**Finding the right mean nearest-neighbour distance among crystals that contain germanium**

To find which of 10 crystals that contain germanium reached a mean nearest-neighbour distance of 2.41 Å, within 0.03 Å, candidates were calculated singly with PBEsol in the unnamed plane-wave code. The table gives the mean atomic mass of each candidate, known in advance.

| candidate | mean atomic mass (u) |
|---|---|
| SiGe7 (Pmm2) | 67.06 |
| MnCoPtGe (F-43m) | 95.40 |
| Ni6Pd2Si3Ge (Pm) | 60.16 |
| BaAl2AuGe (I4mm) | 92.18 |
| TiGe3O8 (Pmmm) | 32.81 |
| Si4GeSn2C5 (Cm) | 40.20 |
| Ge2BiSbTe4Se (Cm) | 118.37 |
| GaCo3Ge2 (P6/mmm) | 65.30 |
| Co3PdSi3Ge (R3) | 55.01 |
| GeSn4Te5 (I4) | 118.55 |

Among crystals that contain germanium, a higher mean atomic mass had mostly gone together with a larger mean nearest-neighbour distance in earlier results. The search made use of this. Si4GeSn2C5 was calculated first. Its mean nearest-neighbour distance came to 1.96 Å. That was too low, so the next candidate had a higher mean atomic mass: SiGe7, with 67.06 u. It gave 2.43 Å. This was the crystal in question, since its value lay within the tolerance of the target.